**Finding the pressure that gives BN (P6_3/mmc) the band gap we want**

We now use Quantum ESPRESSO and r2SCAN to find out at what pressure the band gap of BN (P6_3/mmc) comes to 4.0 eV, allowing a tolerance of 0.1 eV. The crystal structures used here had already been relaxed with rev-vdW-DF2, which is a different method. Runs are possible at 0, 1.5, 3 and 4.5 GPa, and at no other settings in between or beyond these.

At 0 GPa, the first run comes out at 4.2 eV. Our first run sat at one end of the range of settings, and the value it gave was too high. The only way forward is towards the other end, so we try 3 GPa next and obtain 3.8 eV.

Using a linear estimate based on the last two runs, the target should lie at about 1.5 GPa. We try 1.5 GPa, the nearest available setting, which gives 4.0 eV. We have found it: 1.5 GPa gives 4.0 eV, close enough to 4.0 eV.